Tuning the band gap of Ba2TiSnO6 (Fm-3m) through the pressure

Here is our question. At which pressure does the band gap of Ba2TiSnO6 (Fm-3m) reach 5.31 eV, within 0.01 eV? We answer it with PBE0 calculations in VASP 6.6.1. Keep in mind how the structures were prepared. They were relaxed earlier with r2SCAN. Keep in mind that only a few settings are available. They are 0, 3, 6 and 9 GPa.

Our starting point is 9 GPa. There the calculation gives 5.57 eV. The first run sat at one end of the range of settings, and its result came out too high. That leaves settings on one side only. The next run, at 3 GPa, gives 5.41 eV. Let us use a straight line through the last two results. It suggests about −0.8 GPa. The closest setting we can run is 0 GPa. The result there is 5.31 eV. That is what we wanted. The target of 5.31 eV is reached within the tolerance, and the search ends after three runs.